For Co2Ni2Pd (R-3m), we seek the pressure at which the lattice parameter a comes to 2.48 Å within 0.01 Å, using r2SCAN calculations in VASP. Calculations are available only at 0, 5, 10 and 20 GPa, so the answer must be chosen from these settings.

At 10 GPa, the starting point, the result is 2.52 Å. The value so far is too high. Since pressure usually shortens the lattice parameters, the next run uses 20 GPa, which gives 2.49 Å. The result is within the tolerance, which ends the search after two runs.